The aim was a uniaxial stress of 0.429 GPa for InSb (rock salt), within 0.050 GPa, by adjusting the strain along [111] under uniaxial stress. All runs were PET-MAD-S 1.6 calculations in UPET. Bear in mind that the only settings available for runs are -1, -0.5, +0.5 and +1 %.

At -1 %, the starting point, the result was -0.460 GPa. So far the value had come out too low. As more stretching needs more tensile stress, the sensible next step was -0.5 %, and that run gave -0.235 GPa.

Going by a straight line through the two most recent runs, the target should lie near +0.98 %. I used the nearest available setting, +1 %, which gave 0.443 GPa. That falls within the tolerance, so no further runs were needed.

For reference, here are all the runs described above, in the order I did them.

| strain (%) | uniaxial stress (GPa) |
|---|---|
| -1 | -0.460 |
| -0.5 | -0.235 |
| 1 | 0.443 |